Our task is to find the biaxial strain in the (001) plane at which SiGe3 (Cm) has a density of 4.537 g/cm³, within 0.020 g/cm³. We shall do this by running PET-MAD-S 1.6 calculations in UPET 0.3.1. Each calculation has to use one of the settings listed here: -3, -1.5, 0, +1.5 and +3 %.

At 0 %, the first run comes out at 4.612 g/cm³.

At the moment the value is too high. It helps to recall that stretching a crystal usually lowers its density. Following this, we choose +3 %, and the result is 4.439 g/cm³.

If we draw a straight line through the last two results, it meets the target at roughly +1.3 %. We therefore run at +1.5 %, the closest available setting, and get 4.526 g/cm³.

The result is close enough to the target value of 4.537 g/cm³, so no further runs are needed.